At which pressure does the lattice parameter c of Zn2SeS (P3m1) reach 6.326 Å, within 0.003 Å? To answer this I ran calculations with PBEsol in VASP 6.6.1. Please keep in mind that the runs are restricted to 0, 0.5, 1, 1.5 and 2 GPa.

I began at 0 GPa, which gave 6.380 Å. With the result too high, I relied on the fact that pressure usually shortens the lattice parameters. That points towards 0.5 GPa, which gave 6.366 Å.

A linear estimate from the last two runs places the target at about 1.93 GPa. I ran the nearest available setting, 2 GPa, and obtained 6.328 Å. At 2 GPa the value of 6.328 Å meets the target of 6.326 Å, and the search was complete after three runs.

The runs described above are listed below in the order in which they were made.

```
pressure (GPa)	c (Å)
0	6.380
0.5	6.366
2	6.328
```